Take PtW3 (Pm-3n). Which share of W replaced by Ta gives it a Poisson's ratio of 0.325, to within 0.002? We'll find out by running PET-OMAD-S in UPET 0.3.1. We can't pick any setting we like. We can run at 16.7, 66.7, 83.3 and 100 %, and only there.

We start at 100 %. That gives 0.309. The first run used the extreme setting. Its value came out too low. That leaves one direction. We try 83.3 % and get 0.324. That is inside the tolerance. We end the search after two runs.